Among 8 crystals with the rock-salt structure, the workflow searches for one with a lattice thermal conductivity at 300 K of 14.8 W/(m K) within 0.7 W/(m K). The lattice thermal conductivity at 300 K is obtained from PBEsol calculations in GPAW 26.7.0, one candidate at a time.

Earlier calculations provide the Debye temperature for every candidate, as shown in the following table.

| candidate | elastic Debye temperature (K) |
|---|---|
| SrO | 439 |
| CaS | 463 |
| PbTe | 187 |
| CaSe | 335 |
| MgS | 576 |
| CaO | 667 |
| MgSe | 392 |
| CaTe | 250 |

Previous results for crystals with the rock-salt structure point to a common trend, in which candidates with a higher Debye temperature mostly have a higher lattice thermal conductivity at 300 K. This trend is used to pick the next candidate.

The search begins with CaTe, which gives 10.1 W/(m K). The last result falls short of the target, so CaSe is calculated next, with a higher Debye temperature of 335 K. It gives 15.1 W/(m K). This crystal is the one that was looked for, so the search ends here.